This section looks for the biaxial strain in the (111) plane that gives ScSe (rock salt) a density of 5.233 g/cm³, within 0.010 g/cm³. All runs use r2SCAN in VASP. Calculations are available only at -4.5, -3, -1.5 and 0 %.

The first run is at 0 %. It gives 5.032 g/cm³.

A result that is too low calls for a change of setting. The change is chosen because stretching a crystal usually lowers its density. −3 % is taken next. It yields 5.158 g/cm³.

A linear estimate gives about −4.8 %. The run is made at −4.5 %, as close as the settings allow. The result is 5.229 g/cm³.

The tolerance is met. The search took three runs in total.